Searching among crystals of space group F-43m for a given maximum instantaneous d-shell moment

Which of 10 crystals of space group F-43m has a maximum instantaneous d-shell moment of 1.80 μB, within 0.07 μB? The maximum instantaneous d-shell moment is calculated with PBEsol+DMFT in w2dynamics, one candidate at a time. Prior to the calculations, each structure was relaxed using r2SCAN. DMFT describes the paramagnet at 600 K.

Earlier calculations give the maximum lasting d-shell moment for every candidate. The values are as follows.

```
candidate	max. lasting moment of a d shell (μB)
TiNbCo4	0.28
VMnGaNi	0.52
TiTaIrMo	0.02
TiIrWMo	0.09
ZrZnNi4	0.07
TiMnTlPt	3.40
Fe2RuSn	2.64
NaLuRhSb	0.00
Fe2PtPb	2.73
LiZrAlPd	0.01
```

In earlier results for crystals of space group F-43m, the maximum lasting d-shell moment and the maximum instantaneous d-shell moment mostly rise together: a larger maximum lasting d-shell moment comes with a larger maximum instantaneous d-shell moment. The search uses this.

The calculation for TiTaIrMo, the first candidate, yields 1.67 μB. This is too low, so a crystal with a larger maximum lasting d-shell moment is next: TiNbCo4, with 0.28 μB. It gives 1.77 μB. This crystal fulfils the condition. The search ends after two runs.